# Tuning the density of Co3IrSi4 (R3) by biaxial strain in the (0001) plane

I sought the biaxial strain in the (0001) plane at which the density of Co3IrSi4 (R3) comes to 8.845 g/cm³ with a tolerance of 0.010 g/cm³, running PBE calculations in GPAW at several settings. Calculations are available only at the following settings: -3, -2, -1 and 0 %.

The run at 0 %, with which I began, gives 8.546 g/cm³. The value so far is too low. Since stretching a crystal usually lowers its density, I move to -2 %, which gives 8.746 g/cm³.

A straight line through the last two runs reaches the target at about -3.0 %. The nearest available setting is -3 %, and there I obtain 8.841 g/cm³. The result falls within the tolerance, and three runs were enough to reach it.